A search among crystals of space group Pm for a given minimum direct gap

To identify which of 17 crystals of space group Pm has a minimum direct gap of 0.85 eV, within 0.20 eV, candidates are calculated singly with HSE06@PBE in GPAW. Structural relaxation preceded these calculations and was carried out with PBE. Known values of mean atomic mass for all candidates are given below.

| candidate | mean atomic mass (u) |
|---|---|
| Li6WSiO8 | 23.8 |
| AlGa5As3P3 | 57.8 |
| Na2BiH2I | 64.0 |
| HfSiGeN4 | 47.9 |
| MgZn2CdTe4 | 97.2 |
| Zn4TeSe2S | 72.4 |
| AlGa2TlP4 | 61.8 |
| Pb4TeSe2S | 143.3 |
| Cd4TeSe2S | 95.9 |
| KLiTe2H2 | 50.5 |
| Al3InN4 | 31.5 |
| Ge2SiN4 | 32.8 |
| Mg3Cd5Te8 | 103.5 |
| Si5GeN8 | 23.2 |
| Si7SnC8 | 25.7 |
| Li2H2SO | 10.7 |
| TaSbS5 | 66.1 |

Among crystals of space group Pm, those with a higher mean atomic mass have mostly had a smaller minimum direct gap in earlier results, and the search uses this as a guide. First, Al3InN4 is calculated. Its minimum direct gap is 3.18 eV. With the result too high, the search turns to a higher mean atomic mass. Cd4TeSe2S, with 95.9 u, gives 0.95 eV. This crystal therefore meets the criterion, and the search stops after two runs.